What strain along [11-20] under uniaxial stress puts the uniaxial stress of HfTa4NbC6 (P3m1) at −12.07 GPa? Within 1.00 GPa is good enough. We try settings one by one with PBEsol in VASP. The choices are -2.4, -1.2, +1.2 and +2.4 %. Those are the only settings we can run.

Let's begin at +1.2 %. We get 5.84 GPa. Right now we are too high. Here is the physics: more stretching needs more tensile stress. That points to −2.4 %. The result is −12.75 GPa. This one is within the tolerance. So we are finished. It took two runs. Interpolating between runs, exactly −12.07 GPa would come at roughly −2.27 %.